Finding the strain along [110] under uniaxial stress at which ZrHfSiGeO8 (I-4m2) attains a chosen mean nearest-neighbour distance

Using PBE in VASP 6.6.1, I searched for the strain along [110] under uniaxial stress at which the calculated mean nearest-neighbour distance of ZrHfSiGeO8 (I-4m2) equals 1.7708 Å to within 0.0004 Å. Calculations can be carried out only at the following settings: -3, -1.5, 0, +1.5 and +3 %.

The first run, at 0 %, gave 1.7745 Å. It is known that stretching a crystal usually moves its atoms apart. As my value so far was too high, I moved to -3 %, where the calculation gave 1.7706 Å.

The result agrees with the target within the tolerance, and the search was complete after two runs. Interpolating between the runs, exactly 1.7708 Å would be reached at about -2.85 %.